We look for a volume per atom of 8.8 Å³, within 0.2 Å³, among 11 crystals of space group Cmcm that contain boron. Each candidate gets its own PBE calculation in VASP.

Each candidate's mean atomic mass is already available. The table shows it:

| candidate | mean atomic mass (u) |
|---|---|
| Nb3Co4B7 | 42.2 |
| Nb3Ni4B7 | 42.1 |
| Zn6NiIr5B3 | 96.3 |
| WB | 97.3 |
| Ho3CrB7 | 56.6 |
| MnCr3Ni2B4 | 37.2 |
| CrNiB3 | 28.6 |
| CrB | 31.4 |
| MoB | 53.4 |
| TmCr2B2 | 58.9 |
| Nb3Co4B5C2 | 42.3 |

We rely on a trend seen in crystals of space group Cmcm that contain boron. There, the volume per atom is mostly larger when the mean atomic mass is higher. The trend applies only to crystals of space group Cmcm that contain boron.

For the first candidate, Zn6NiIr5B3, the volume per atom is 12.7 Å³. Above target. We move to a lower mean atomic mass and calculate MnCr3Ni2B4, at 37.2 u. This gives 8.8 Å³. Its result lies within the tolerance of the target value, 8.8 Å³. This crystal is the one sought.